### Search over volume per atom for a target pressure of NaF (CsCl type)

A search was made for the volume per atom that brought the pressure of NaF (CsCl type) to -2.4 GPa, within 0.1 GPa, using calculations with PBE in the unnamed code. Only the settings 10.9, 11.756, 12.109, 12.461, 12.541 and 13.218 Å³ were accessible to the calculations.

The initial setting was 13.218 Å³, for which -4.4 GPa was obtained. The current value was too low, and because a smaller volume means a higher pressure, the search turned to the side this implied. At 12.109 Å³ the result was -1.3 GPa. The target lay between the results at 12.109 Å³ and 13.218 Å³, so the next run was made at 12.541 Å³, between the two. It gave -2.7 GPa. A linear estimate put the target at approximately 12.448 Å³. The closest setting that could be used was 12.461 Å³, where the result was -2.5 GPa. As this was within the tolerance, the search stopped at that point.